Calculations with PBE in VASP are used to find the strain along [110] under uniaxial stress at which NiSi (P2_13) attains a volume per atom of 11.594 Å³, to within 0.005 Å³. Calculations are available only at the settings 0, +1.5, +3 and +4.5 %.

The search begins at +4.5 %, where the result is 11.634 Å³. Physical reasoning fixes the next step. The present value is too high, and stretching a crystal usually gives it more volume, so the search continues with +1.5 %, giving 11.575 Å³. A straight line through the last two runs reaches the target at about +2.5 %. The nearest available setting is +3 %, which gives 11.592 Å³. This satisfies the tolerance, which concludes the search.